Out of 12 crystals of space group Im-3m, which one has a formation energy of -1.4211 eV/atom, within 0.0500 eV/atom? We calculate formation energy one candidate at a time with PBEsol in CP2K 2026.2. Let's start from what we have: the volume per atom of every candidate, known from earlier calculations.

```
candidate     volume per atom (Å³)
Cs4Cd3PbBr12                  35.6
Al3Ni4Sn                      12.9
InNi4Ge3                      13.5
Zr4Ir7Ge6                     16.1
Zr4Pt7Ge6                     16.9
Cs4CdPb3Br12                  39.6
Ta4Co7Ge6                     13.2
AlNi4Ge3                      12.5
Ti4Co7Ge6                     12.9
Al3Ni4Pt                      12.1
Zr4Co7Ge6                     14.1
Zr4Ni7Ge6                     14.5
```

So to pick the next candidate, we lean on what earlier results show for crystals of space group Im-3m: those with a larger volume per atom mostly have a lower formation energy.

Our first calculation is for Al3Ni4Sn, and it gives -0.3976 eV/atom.

Too high. Next is Cs4Cd3PbBr12, whose volume per atom is larger at 35.6 Å³, and it gives -1.4522 eV/atom.

So the search stops here: this crystal is the one, found after two runs.